Task: find the pressure at which the lattice parameter a of Na3Sb (P6_3/mmc) reaches 4.954 Å, within 0.020 Å. Each run calculates the lattice parameter a with r2SCAN in VASP. Runs are possible only at 0, 2, 4, 6 and 8 GPa.

At 0 GPa, the first calculation gives 5.319 Å. So far the value is too high. Given that pressure usually shortens the lattice parameters, 4 GPa is run next and produces 5.093 Å. The last two runs give a linear estimate of about 6.5 GPa, so the next run is at 6 GPa, the nearest available setting. It gives 5.013 Å. The linear estimate from the last two runs is about 7.5 GPa. The next run uses the nearest available setting, 8 GPa, and gives 4.949 Å. That is close enough to 4.954 Å, and no further runs are made.